For AlGa3O6 (R3), we look for the share of Ga replaced by In that gives a mean nearest-neighbour distance of 1.942 Å (within 0.004 Å). Calculations with PBEsol in the unnamed plane-wave code will tell us. Runs are possible at 0, 33.3, 66.7 and 100 %, and at no other setting.

We start at 66.7 %. The result is 1.956 Å. Too high. We need a second point to see which way the value moves. At 100 % it is 1.996 Å. The value moved away from the target. We reverse and run at 33.3 %. This gives 1.934 Å. So the available settings are not fine enough. The target of 1.942 Å falls between the results for 33.3 % and 66.7 %, two neighbours, and both miss. The closer result is for 33.3 %: 1.934 Å. A linear estimate places the target at about 45 %.